Finding the pressure that gives Mg5Zn3S8 (R3m) a chosen lattice parameter a

For Mg5Zn3S8 (R3m) I look for the pressure at which the lattice parameter a comes to 3.6332 Å, within 0.0060 Å, using MACE-MPA-0 calculations in MACE. For this question I work with the settings 0, 2.5, 5 and 10 GPa only, because those are the ones at which a run can be done.

I begin at 5 GPa, which gives 3.5653 Å.

The current result is too low. I use the fact that pressure usually shortens the lattice parameters, so 0 GPa is the natural next step. It gives 3.6360 Å. The result lies within the tolerance of the target, so I am done after two runs.